The maximum zone-centre phonon frequency without LO shift across crystals of two elements and the crystal closest to a target

The task: find, among 12 crystals of two elements, a crystal whose maximum zone-centre phonon frequency without LO shift is 187 cm⁻¹ within 10 cm⁻¹. We run RPBE in GPAW, one candidate at a time. Earlier calculations provide the mean nearest-neighbour distance for every candidate, listed in the following table.

| candidate | mean nearest-neighbour distance (Å) |
|---|---|
| BeO (zinc blende) | 1.679 |
| YBi (rock salt) | 3.194 |
| Pd3Sn (Cu3Au type) | 2.880 |
| GaCo (CsCl type) | 2.523 |
| ScN (rock salt) | 2.269 |
| MgF2 (fluorite) | 2.188 |
| BeTe (zinc blende) | 2.476 |
| TiGe (zinc blende) | 2.556 |
| Al3Co (P4/mmm) | 2.569 |
| SiGe (zinc blende) | 2.448 |
| HfRu (CsCl type) | 2.830 |
| YAs (rock salt) | 2.935 |

We can use what is known for crystals of two elements. In earlier results, those with a larger mean nearest-neighbour distance mostly had a lower maximum zone-centre phonon frequency without LO shift, so that is how we pick. The first calculation, for Al3Co, gives a maximum zone-centre phonon frequency without LO shift of 304 cm⁻¹. Too high, which points to a larger mean nearest-neighbour distance. Pd3Sn, at 2.880 Å, gives 181 cm⁻¹. That matches the target 187 cm⁻¹ within the tolerance, so this is the crystal we wanted.